To find the share of N replaced by P that brings the density of GaN (zinc blende) to 4.119 g/cm³, within a tolerance of 0.100 g/cm³, a sequence of PET-OMAD-S calculations was run with UPET. Calculations are available only at 0, 25, 50, 75 and 100 %, so the answer has to be drawn from these settings.

Starting at 25 %, one obtains 5.476 g/cm³. Being too high, the value calls for a second run to find the direction, and at 75 % this yields 4.551 g/cm³. Drawing a straight line through the last two points suggests roughly 98 %, so the run is made at the nearest setting, 100 %, which yields 4.159 g/cm³. As this result falls within the tolerance around the target of 4.119 g/cm³, the search stopped at this point.